Finding a chosen ionisation energy among films that contain zinc

Using the unnamed code with PBE, candidates among 8 films that contain zinc are calculated one by one until one has an ionisation energy of 5.51 eV, within 0.02 eV. From previous calculations, the mean nearest-neighbour distance of each candidate is listed below.

```
candidate,crystal structure,film,mean nearest-neighbour distance (Å)
ZnCdSe2(11-20),R3m,4.2 Å,2.45
Zn2Hg2TeSe2S(11-20),R3m,8.6 Å,2.48
Mg2Zn3SnSe3S3(10-10),P31m,6.0 Å,2.41
ZnAlInO4(11-20),R3m,6.6 Å,1.92
MgZn3Se2S2(11-20),P3m1,8.0 Å,2.37
ZnHg2TeS2(100),Imm2,8.6 Å,2.43
Zn3Cd2Te2S3(11-20),R3m,8.4 Å,2.46
Zn2Cd2Te3Se(11-20),R3m,8.9 Å,2.64
```

For films that contain zinc, earlier results link a larger mean nearest-neighbour distance with a lower ionisation energy in most cases. Candidates are picked with this in mind. For ZnAlInO4(11-20), taken first, the ionisation energy is 6.23 eV. The result is above target. Next comes MgZn3Se2S2(11-20), whose mean nearest-neighbour distance is larger at 2.37 Å, and it gives 5.97 eV. To bring the value down, Zn2Cd2Te3Se(11-20) is chosen (mean nearest-neighbour distance 2.64 Å, larger). Result: 5.36 eV. The result is below target. Next comes Zn2Hg2TeSe2S(11-20), whose mean nearest-neighbour distance is smaller at 2.48 Å, and it gives 5.51 eV. Done after four runs. Zn2Hg2TeSe2S(11-20) gives 5.51 eV, close enough to 5.51 eV.